The aim is to find the share of Co replaced by Pt at which the lattice parameter a of Co4Si3Ge (R3) reaches 6.3897 Å, to within 0.0070 Å. Calculations with PBEsol in Quantum ESPRESSO are used for this. The choice of setting is confined to 0, 6.25, 12.5 and 25 %.

At 0 %, the first result is 6.2495 Å. The search began at one end of the range, where the value came out too low. Moving to the only side left, 12.5 % gives 6.3157 Å. A straight line through the last two runs reaches the target at about 26.5 %. The nearest available setting is 25 %, which gives 6.3861 Å. This is within the tolerance, so the search ends.